Here is our question. At which biaxial strain in the (001) plane does the density of Os2Si3 (Pbcn) reach 10.856 g/cm³, within 0.030 g/cm³? We answer it with PBEsol calculations in VASP 6.6.1. Only the following settings can be chosen for a run: -1.5, 0, +1.5 and +3 %.

At 0 %, the first calculation yields 11.056 g/cm³.

The current value is too high. Here the physics helps, since stretching a crystal usually lowers its density. The next setting is therefore +1.5 %. It gives 10.845 g/cm³. This is within the tolerance. So the search stops here.